**Finding the biaxial strain in the (0001) plane that gives Li3N (P6/mmm) a chosen in-plane stress**

We want to know at which biaxial strain in the (0001) plane the in-plane stress of Li3N (P6/mmm) comes to −4.141 GPa, allowing a deviation of 0.400 GPa. Calculations with LDA in SIESTA 5.4.2 give the answer. You may choose only among -2, -1, +1 and +2 %, since no other settings can be run.

The search begins with a run at +1 %, which gives 1.682 GPa. At this point the value is too high. It is known that more stretching needs more tensile stress, so the search moves to −2 %. The result there is −3.879 GPa. This is within the tolerance, so the search ends after two runs.